The question is at which strain along [100] under uniaxial stress the volume per atom of Zn4TeSe2S (Pmm2) reaches 23.20 Å³, within 0.01 Å³, and vdW-DF-cx calculations in SIESTA 5.4.2 are used to find it. The choice is restricted to -2, -1, 0, +1 and +2 %, since those are the only settings at which runs can be made.

The search begins at 0 %, which gives 23.14 Å³. At this point the result is too low. We know that stretching a crystal usually gives it more volume, so the search moves to +2 %, and that run gives 23.27 Å³. Drawing a straight line through the two most recent points puts the target near +0.9 %, so the next run is at +1 %, the closest setting available, and it yields 23.21 Å³. That falls within the tolerance, so no further runs are needed.